**Search over the share of Nb replaced by Ta for a target lattice parameter b of NbAsP (Cm)**

To locate the share of Nb replaced by Ta giving a lattice parameter b of 3.3094 Å (within 0.0005 Å) for NbAsP (Cm), a series of PBEsol calculations was run in GPAW. The grid of settings comprised 0, 25, 50, 75 and 100 % only.

At 100 %, the initial calculation yielded 3.3156 Å. The starting run was made at the end of the available range, and its value was too high. Only settings on one side were left, and 75 % was tried next. It gave 3.3133 Å. A straight line through the last two runs reached the target at about 33 %. The nearest available setting was 25 %, which gave 3.3081 Å. The runs at 25 % and 75 % lay on either side of the target. The next calculation, at 50 %, gave 3.3104 Å. The search ended without a suitable setting. The results for the neighbouring settings 25 % and 50 % bracketed the target of 3.3094 Å, yet both lay outside the tolerance. Of the two, 50 % came closest, giving 3.3104 Å, and a straight line between them reached the target at roughly 39 %.